### Which of the films with (100) faces has the ionisation energy we want

Finding which of the 11 films with (100) faces has an ionisation energy of 8.2 eV, within 0.1 eV, meant calculating the candidates one after the other, which I did with r2SCAN in VASP. From earlier calculations, the mean nearest-neighbour distance of each candidate is already known, as the table below shows.

```
candidate,crystal structure,film,mean nearest-neighbour distance (Å)
ThSeO(100),P4/nmm,4.0 Å,2.54
HfO2(100),Pca2_1,5.2 Å,1.99
CdHg4S5(100),Imm2,6.2 Å,2.50
AlGa4Sb5(100),Imm2,4.4 Å,2.61
GaAlAs2(100),Pmn2_1,6.0 Å,2.44
SnO2(100),Pbcn,4.7 Å,1.98
AlGa4As5(100),Imm2,6.0 Å,2.44
KMgBi(100),P4/nmm,9.7 Å,3.11
Ga3Sb2P(100),Imm2,6.2 Å,2.45
AlIn2As3(100),I-4m2,4.2 Å,2.50
AlGa4As4P(100),Imm2,4.0 Å,2.35
```

In earlier results for films with (100) faces, the ones with a larger mean nearest-neighbour distance mostly have a lower ionisation energy, so I picked candidates with that in mind.

The search began with AlGa4As4P(100), at 5.6 eV. Since the result was below the target, I moved to SnO2(100), with a smaller mean nearest-neighbour distance of 1.98 Å, and got 8.2 eV. This is therefore the crystal the search was meant to find, reached after two runs.